Goal: a film height of 3.65 Å for CrPS4 (single layer), within 0.01 Å, by tuning the biaxial strain in its plane. Calculations: PBEsol in GPAW. Runs are possible at -1, -0.5, 0, +0.5 and +1 % and at no other setting.

First setting tried: 0 %. Result: 3.63 Å. Too low. With a single point I cannot tell the direction, so I tried -0.5 % as well and got 3.65 Å. That matches 3.65 Å within tolerance. Done.